The aim is to find the pressure at which the Fermi velocity of InAg3 (Cu3Au type) reaches 13.208 ×10⁵ m/s, within 0.030 ×10⁵ m/s, using r2SCAN+D3(BJ) calculations in VASP 6.6.1. For now, the runs are limited to the settings 0, 2.5, 5 and 7.5 GPa.

Starting at 0 GPa, the calculation gives 12.822 ×10⁵ m/s. Too low at the extreme setting means the remaining settings are all on one side. The next run uses 5 GPa and returns 13.195 ×10⁵ m/s. Being within the tolerance, this result concludes the search.